Among 12 crystals that contain sulfur we look for a crystal whose maximum zone-centre phonon frequency without LO shift is 296 cm⁻¹ to within 10 cm⁻¹. Each candidate is calculated separately with PBEsol, using GPAW 26.7.0. The table below gives the mean nearest-neighbour distance of every candidate, taken from earlier calculations.

```
candidate        mean nearest-neighbour distance (Å)
ZnCuS2 (P3m1)                                 2.2647
Li2YBiS4 (C2/m)                               2.7072
CsBiS2 (R-3m)                                 2.9906
WS3 (P4/nmm)                                  2.2113
Zn2CdHgS4 (Cm)                                2.3730
Ge3SeS2 (P-3m1)                               2.6906
Ba3GeS4 (Pm-3m)                               3.0895
Mg4Se3S (P-43m)                               2.5053
InTlS2 (R-3m)                                 2.7642
ZnSnSeS (R3m)                                 2.4756
CeS (rock salt)                               2.8025
LiAlS2 (P3m1)                                 2.2341
```

For crystals that contain sulfur, earlier results suggest that a larger mean nearest-neighbour distance usually comes with a lower maximum zone-centre phonon frequency without LO shift, so the choice follows that trend. The first candidate is LiAlS2. Its maximum zone-centre phonon frequency without LO shift comes out as 563 cm⁻¹. The result is above the target. The next candidate should have a larger mean nearest-neighbour distance, and CsBiS2 (mean nearest-neighbour distance 2.9906 Å) gives 248 cm⁻¹. A straight line through the last two results puts the target at a mean nearest-neighbour distance of about 2.8753 Å. Of the remaining candidates, CeS comes nearest (2.8025 Å) and gives 292 cm⁻¹. The search ends here after three runs: this crystal meets the target.